# Search among crystals that contain platinum for a given maximum atomic spin moment

Which of 8 crystals that contain platinum had a maximum atomic spin moment of 1.825 μB, to within 0.080 μB, was determined by calculating one candidate at a time with OFR2 in VASP.

The mean nearest-neighbour distance of each candidate was known from earlier calculations and is listed in the table below.

```
candidate   structure  mean nearest-neighbour distance (Å)
Co7Pt           Fm-3m                               2.5048
CoPt7           Fm-3m                               2.7520
MnPt2Sn       Heusler                               2.7608
VPt         CsCl type                               2.6799
FePt3          P4/mmm                               2.7268
CoPt           P4/mmm                               2.6335
Fe3Pt      Cu3Au type                               2.6125
GdMg2Pt9         R-3m                               2.7259
```

For crystals that contain platinum, earlier results showed that the maximum atomic spin moment was mostly larger where the mean nearest-neighbour distance was larger. The search made use of this.

The search started with CoPt, for which the result was 1.916 μB.

This was too high, so a crystal with a smaller mean nearest-neighbour distance came next: Fe3Pt, with 2.6125 Å. It gave 2.768 μB.

With Fe3Pt, the result went the wrong way despite the rule of thumb, which showed that the mean nearest-neighbour distance alone did not settle the matter. The search was continued. A result that high called for a smaller mean nearest-neighbour distance. The next candidate, Co7Pt, with a mean nearest-neighbour distance of 2.5048 Å, gave 1.786 μB.

This crystal met the tolerance, and the search stopped after three runs.